The task is to find the biaxial strain in the (0001) plane at which TlPt2S3 (P-3m1) has a volume per atom of 23.452 Å³, allowing a deviation of 0.020 Å³. To do so, we perform calculations with PBE in VASP. In the present case, a calculation can be run at -1.5, -0.75, 0, +0.75 and +1.5 % only.

The first run, at 0 %, gives 23.372 Å³. The current value is too low. From physics we expect the following: stretching a crystal usually gives it more volume. Following this, we continue with +1.5 % and obtain 23.546 Å³.

The last two runs define a straight line, which crosses the target at approximately +0.69 %. At the nearest available setting, +0.75 %, we obtain 23.461 Å³. The value agrees with the target of 23.452 Å³ within the tolerance, which concludes the search after three runs.

Each run mentioned in this section appears in the table below, in chronological order.

```
strain (%)  volume per atom (Å³)
0                         23.372
1.5                       23.546
0.75                      23.461
```